The question was at which biaxial strain in the (001) plane the minimum direct gap of AlBN2 (Pca2_1) would come to 5.51 eV, with a tolerance of 0.05 eV. Calculations with HSE06@PBE in GPAW 26.7.0 were used to answer it. The calculations started from crystal structures that had been relaxed with r2SCAN. Calculations were possible only at -3, -1.5, 0, +1.5 and +3 %, so the search was restricted to these settings.

We started at 0 %, which gave 6.03 eV. Because the value was too high and one run could not tell the direction, the next run was placed at -1.5 %. It gave 6.35 eV.

The last two runs, joined by a straight line, pointed to about +2.4 %. The next run was therefore made at +3 %, the nearest available setting, and gave 5.49 eV. That result was close enough to 5.51 eV, so the search stopped after three runs.